## Target c-axis thermal expansion coefficient at 300 K for NbB2 (P6/mmm): a search over pressure

The aim is to find the pressure at which NbB2 (P6/mmm) has a c-axis thermal expansion coefficient at 300 K of 10.80 ×10⁻⁶/K, to within 0.07 ×10⁻⁶/K. I use PBEsol in VASP 6.6.1. I can run calculations only at the following settings: 0, 2, 4, 6 and 8 GPa.

I start at 2 GPa and obtain 10.47 ×10⁻⁶/K. This is too low. A single run does not tell me the direction, so I add a run at 0 GPa and get 10.84 ×10⁻⁶/K. This result lies within the tolerance of the target, and I stop after two runs.